Selecting from crystals that contain barium by formation energy

The task is to find, among 10 crystals that contain barium, one whose formation energy is −2.64 eV/atom within 0.10 eV/atom. Calculations use LDA in SIESTA, one crystal at a time.

Candidates and their mean nearest-neighbour distance, known from earlier calculations:

| candidate | structure | mean nearest-neighbour distance (Å) |
|---|---|---|
| BaNaInP2 | P-4m2 | 2.9424 |
| Ba2TaAsO6 | P4/mmm | 2.1552 |
| BaSiO3 | cubic perovskite | 2.0342 |
| Ba3MgO4 | Pm-3m | 2.6428 |
| BaW2PbO8 | I-4 | 1.9278 |
| BaZr2SnO6 | Pmm2 | 2.1464 |
| BaSrZrHfO6 | Cm | 2.1657 |
| Ba3Ta2PbO9 | P-3m1 | 2.1556 |
| BaGe2 | CdI2 type | 2.8176 |
| BaMg2Bi2 | P-3m1 | 3.0494 |

Earlier results show a pattern for crystals that contain barium. Those with a larger mean nearest-neighbour distance mostly also have a higher formation energy, which guides the next pick.

1. BaNaInP2 is run first and yields −0.23 eV/atom.
2. The result exceeds the target, so the search moves to a smaller mean nearest-neighbour distance: BaSrZrHfO6 (2.1657 Å) yields −3.85 eV/atom.
3. That is too low, so a crystal with a larger mean nearest-neighbour distance is next: Ba3MgO4, at 2.6428 Å. It gives −2.66 eV/atom.

With this result the search is complete: this crystal meets −2.64 eV/atom.